To find the strain along [11-20] under uniaxial stress at which AlGa2In3N6 (P3m1) attains a mean nearest-neighbour distance of 2.022 Å, within 0.001 Å, we performed a series of PET-OMat-S calculations with UPET 0.3.1. Since runs are possible only at -3, -1.5, 0, +1.5 and +3 %, the answer is restricted to these values.

The search started from 0 %, which gives a value of 2.025 Å. It is known that stretching a crystal usually moves its atoms apart. As the current result was too high, this pointed to -3 % as the next setting, and the run there gave 2.019 Å.

A straight line through the last two results reaches the target at about -1.5 %. The nearest available setting is -1.5 %, which gives 2.022 Å. This value lies within the tolerance, so the search was complete after three runs.